## Finding the biaxial strain in the (100) plane that gives Ca3Cu2Cl2O4 (I4/mmm) the wanted density

Problem: at which biaxial strain in the (100) plane does the density of Ca3Cu2Cl2O4 (I4/mmm) reach 3.947 g/cm³, to within 0.010 g/cm³? We answer this with r2SCAN calculations in VASP 6.6.1. Keep in mind that calculations are available only at -2, -1, 0, +1 and +2 %, so the answer has to be one of these settings.

The calculation at 0 % comes out at 4.000 g/cm³. So far the result is too high. Recall that stretching a crystal usually lowers its density. Following that, we try +1 % next and obtain 3.946 g/cm³.

This is within the tolerance, so the search stops here. For the record, interpolation between the runs places exactly 3.947 g/cm³ near +0.98 %.